The task in this entry is to find the biaxial strain in the (010) plane at which the volume per atom of TaWSi4 (C2/m) comes to 14.370 Å³, with a tolerance of 0.030 Å³. I use PBE in Quantum ESPRESSO. Only the settings -1.2, 0, +1.2 and +2.4 % are open to calculation.

I start at 0 % and obtain 14.179 Å³. With the value too low at this point, I use the fact that stretching a crystal usually gives it more volume. Accordingly I run +1.2 % next, which gives 14.387 Å³. The result falls inside the tolerance, and I stop the search at this point. Interpolation between the runs puts exactly 14.370 Å³ at about +1.10 %.